For ZrHf4C5 (R-3m), I want to know at which biaxial strain in the (0001) plane the density equals 11.78 g/cm³ to within 0.02 g/cm³. I run VASP with PBEsol at a series of settings to find out. For this question I am limited to the settings -2.25, -1.5, -0.75 and 0 %, and I cannot place runs between them.

At 0 % I get 11.67 g/cm³. The value so far was too low. Since stretching a crystal usually lowers its density, I moved to -1.5 %, on the side this points to, and obtained 11.92 g/cm³.

From a straight line through the two most recent points, the target should be near -0.66 %. Running at -0.75 %, the closest available setting, gives 11.79 g/cm³. This meets the target: at -0.75 % the result is 11.79 g/cm³, after three runs in total.